Finding the biaxial strain in the (0001) plane at which Ga3InSe3S (P3m1) has the wanted minimum direct gap

Using optB86b-vdW in VASP, we search for the biaxial strain in the (0001) plane that brings the minimum direct gap of Ga3InSe3S (P3m1) to 1.01 eV, accepting any result within 0.03 eV. Before these calculations, the structures had already been relaxed with PBE+D3(BJ). The setup allows runs at -1.6, -0.8, 0, +0.8 and +1.6 % only, and nothing in between.

At 0 %, the starting point, the result is 0.68 eV. The result falls short of the target, but one run alone cannot show which way to move. We therefore ran +0.8 %, which gives 0.53 eV. The last two runs define a straight line that crosses the target at about -1.76 %. At -1.6 %, the closest setting we can use, the result is 1.00 eV. That meets the target of 1.01 eV within the tolerance, which ends the search after three runs.